For WS2 (P6_3/mmc), the biaxial strain in the (0001) plane is sought at which the minimum direct gap comes to 1.641 eV, with a tolerance of 0.020 eV. Each run uses LDA as implemented in FLEUR MaX-R8.1. The crystal structures had been relaxed beforehand with PBE+D3(BJ). The available runs are restricted to the settings 0, +1.2, +2.4 and +3.6 %.

The first run, at 0 %, gives 1.810 eV.

Because the initial run was made at the extreme setting and its value was too high, the search could continue in one direction only. At +1.2 % the value is 1.652 eV. The run at +1.2 % gives 1.652 eV and thus meets the target of 1.641 eV, after two runs.